### Finding the strain along [0001] under uniaxial stress at which GaAs (wurtzite) reaches a set band gap

I want the strain along [0001] under uniaxial stress that brings the band gap of GaAs (wurtzite) to 0.71 eV, within 0.02 eV, and I find it through G0W0@PBE calculations in ABINIT 10.8.3. The crystal structures used here had been relaxed beforehand with PBEsol. The workflow only runs at a fixed set of settings, so I can choose among 0, +1.2, +2.4 and +3.6 % and no other values.

The run at +1.2 % comes first and gives 0.84 eV. This is too high. To learn which way to move, I run a second point at +2.4 %, which gives 0.70 eV. This result is close enough to the target of 0.71 eV, and I end the search after two runs.